Which of 11 crystals of space group P-6m2 has an elastic constant C44 of 61 GPa, to within 5 GPa? To answer this, the elastic constant C44 is calculated with PET-OMat-S in UPET for one candidate at a time.

The candidates, together with their volumes per atom from earlier calculations, are listed below.

```json
[
  {"candidate": "Co6NiPt", "volume per atom (Å³)": 11.5},
  {"candidate": "Mn2TeSe", "volume per atom (Å³)": 21.2},
  {"candidate": "Hf6AlSiC4", "volume per atom (Å³)": 15.0},
  {"candidate": "TiMo2N3", "volume per atom (Å³)": 10.0},
  {"candidate": "TaNbGaCo3", "volume per atom (Å³)": 13.3},
  {"candidate": "HfNbAl3C4", "volume per atom (Å³)": 11.6},
  {"candidate": "ScNbFe4", "volume per atom (Å³)": 13.6},
  {"candidate": "NbMo2CN2", "volume per atom (Å³)": 10.5},
  {"candidate": "ScZrInC", "volume per atom (Å³)": 18.6},
  {"candidate": "Ni2HgSn", "volume per atom (Å³)": 17.6},
  {"candidate": "Co3Pt2Re3", "volume per atom (Å³)": 13.6}
]
```

Previous results for crystals of space group P-6m2 indicate that the elastic constant C44 is mostly lower where the volume per atom is larger. This relation informs the selection.

The search begins with ScNbFe4, whose elastic constant C44 is calculated to be 53 GPa.

Being too low, this value points to a crystal with a smaller volume per atom. TaNbGaCo3, with 13.3 Å³, is calculated next and gives 62 GPa.

This crystal thus satisfies the criterion, and the search ends here.